### Finding the pressure that gives Si2GeC (P3m1) the wanted density

The question is simple to state: what pressure gives Si2GeC (P3m1) a density of 4.133 g/cm³, to within 0.010 g/cm³? Calculations with PBEsol in Quantum ESPRESSO provide the answer. The settings at which I am able to carry out runs are 0, 2, 4 and 6 GPa.

At 0 GPa the calculation gives 3.909 g/cm³. My result is too low at this point. Since pressure raises the density, the next setting should be 2 GPa. It gives 3.987 g/cm³. The linear estimate from the last two runs puts the target at about 5.7 GPa. The nearest setting I can use is 6 GPa, and there I get 4.129 g/cm³. This is within the tolerance, so the search ends here.